At which pressure does the density of AlCl3 (C2/m) reach 2.816 g/cm³, within 0.020 g/cm³? This section answers the question with PBE+D3(BJ) calculations in VASP. The set of allowed settings is limited to 0, 1, 2 and 4 GPa.

A first calculation at 0 GPa yields 2.475 g/cm³. At this point the value is too low. It is known that pressure raises the density, so the search moves to 2 GPa. The result there is 2.684 g/cm³. If we draw a straight line through the last two results, it meets the target at roughly 3.3 GPa. We use the closest setting, 4 GPa, and obtain 2.825 g/cm³. This is within the tolerance, so the search ends after three runs.